At what biaxial strain in the (001) plane does the volume per atom of Fe2Ni3Pt3 (Pmm2) reach 13.30 Å³, within 0.02 Å³? Calculations with PBE in SIESTA 5.4.2 are used to answer this. Results can be obtained at 0, +0.8, +1.6 and +2.4 % and at no other setting.

Starting at +2.4 %, one obtains 13.58 Å³.

Given that stretching a crystal usually gives it more volume, a value that is too high points towards +0.8 %. The run at that setting gives 13.31 Å³.

This falls within the tolerance of the target, so the search ends.